This search looked among 14 crystals that contain scandium for one with a shear modulus of 30.94 GPa, within 3.00 GPa. Candidates were calculated one after another using SevenNet-0 in SevenNet.

Values of the volume per atom were available from earlier calculations for all candidates. They are collected in the table below.

| candidate | volume per atom (Å³) |
|---|---|
| YSc4Al2N7 (Cm) | 11.2 |
| ScGa2InO6 (P-3m1) | 11.7 |
| LaScAl2O6 (P-3m1) | 12.0 |
| LaSc2TiO6 (P-3m1) | 13.5 |
| ScNiSb (half-Heusler) | 19.1 |
| ScInCu2O4 (C2/m) | 13.7 |
| Mg2Sc3GaO8 (R-3m) | 11.9 |
| Sc4InN5 (Immm) | 11.8 |
| YScGaN3 (Imm2) | 12.2 |
| ScAlN2 (P4/mmm) | 10.1 |
| Y3Sc2InN6 (Cm) | 13.4 |
| ScGaIn4N6 (P3m1) | 15.1 |
| ScTa2GaO8 (Cm) | 13.1 |
| Sc3In2N5 (C2/m) | 12.1 |

Candidates were chosen using a trend seen in earlier results for crystals that contain scandium, where a larger volume per atom mostly came with a lower shear modulus.

The first candidate was ScGaIn4N6, with a shear modulus of 48.41 GPa.

This was too high, so a crystal with a larger volume per atom came next: ScNiSb, with a volume per atom of 19.1 Å³. It gave 31.24 GPa.

This crystal met the target of 30.94 GPa and was therefore the one sought.